Finding the thickness of a film with (111) faces at which Co (fcc) reaches a target mean nearest-neighbour distance

We search for the thickness of a film with (111) faces at which the mean nearest-neighbour distance of Co (fcc) equals 2.479 Å within 0.001 Å, using MEAM in LAMMPS. Runs can only be done at 6.1, 10.2, 14.2 and 18.3 Å. Nothing in between is available.

A first run at 10.2 Å gives a value of 2.462 Å.
The value is below the target. To find the direction, a second run is made at 14.2 Å, giving 2.473 Å.
The value moved toward the target without reaching it. Going further, to 18.3 Å, gives 2.479 Å.
This lies within the tolerance, and the search ends.

The table lists all runs described above, in the order in which they were made.

```
thickness (Å),mean nearest-neighbour distance (Å)
10.2,2.462
14.2,2.473
18.3,2.479
```